Which of 10 crystals that contain sodium has an elastic constant C33 of 71.1 GPa, within 6.0 GPa? This is answered by calculating the elastic constant C33 of one candidate at a time, with PBEsol in Quantum ESPRESSO. Previous calculations provide the volume per atom of each candidate. They are summarised in the table below.

| candidate | volume per atom (Å³) |
|---|---|
| NaGaSe2 (I-42d) | 26.030 |
| Na3As (P6_3/mmc) | 24.774 |
| NaZnP (P4/nmm) | 18.298 |
| Na2TaNbO6 (P4/mmm) | 12.216 |
| NaInF2 (R-3m) | 15.154 |
| NaYS2 (R-3m) | 22.101 |
| NaInS2 (R-3m) | 20.721 |
| NaScF4 (R-3m) | 12.140 |
| NaYSe2 (R-3m) | 24.928 |
| NaP3 (R-3m) | 30.420 |

Among crystals that contain sodium, earlier results suggest that the elastic constant C33 mostly falls as the volume per atom rises. The search uses this to choose the next candidate.

First, NaGaSe2 is calculated. Its elastic constant C33 is 24.1 GPa. That is below the target. The next candidate therefore has a smaller volume per atom: NaYSe2, at 24.928 Å³, which gives 58.3 GPa. Drawing a straight line through the last two points gives a volume per atom of roughly 24.516 Å³ for the target, and the nearest remaining candidate, Na3As (24.774 Å³), yields 56.1 GPa. Contrary to the rule of thumb, Na3As moved the result away from the target. The volume per atom alone does not decide the outcome, and the search goes on. To bring the result up, the search picks a crystal with a smaller volume per atom: NaYS2 (22.101 Å³). It gives 68.7 GPa. The search stops here, since this crystal is the one that was looked for.